Locating a target volume per atom among crystals of space group R-3m

Which of 11 crystals of space group R-3m has a volume per atom of 10.03 Å³, within 0.20 Å³, was determined by calculating the volume per atom of the candidates one by one with SevenNet-0 in SevenNet 0.13.0. Values of the mean atomic mass, available for all candidates beforehand, are collected below.

```json
[
  {"candidate": "LiSbSe2", "mean atomic mass (u)": 71.66},
  {"candidate": "Al4C3", "mean atomic mass (u)": 20.57},
  {"candidate": "AlAgO2", "mean atomic mass (u)": 41.71},
  {"candidate": "Zr2HfNb2O10", "mean atomic mass (u)": 47.12},
  {"candidate": "Co3Pd2", "mean atomic mass (u)": 77.93},
  {"candidate": "GaAgO2", "mean atomic mass (u)": 52.40},
  {"candidate": "InAgO2", "mean atomic mass (u)": 63.67},
  {"candidate": "RePbF6", "mean atomic mass (u)": 63.42},
  {"candidate": "CoNiO2", "mean atomic mass (u)": 37.41},
  {"candidate": "YAl4N5", "mean atomic mass (u)": 26.69},
  {"candidate": "PtPbF6", "mean atomic mass (u)": 64.53}
]
```

Candidates were selected with the help of earlier results for crystals of space group R-3m, which show that a higher mean atomic mass mostly coincides with a larger volume per atom.

A value of 10.96 Å³ was obtained for the first candidate, Zr2HfNb2O10. The value being above the target, the next candidate was CoNiO2, which has a lower mean atomic mass (37.41 u). It gave 9.96 Å³. With this value, the crystal sought was found, and no further candidates were examined.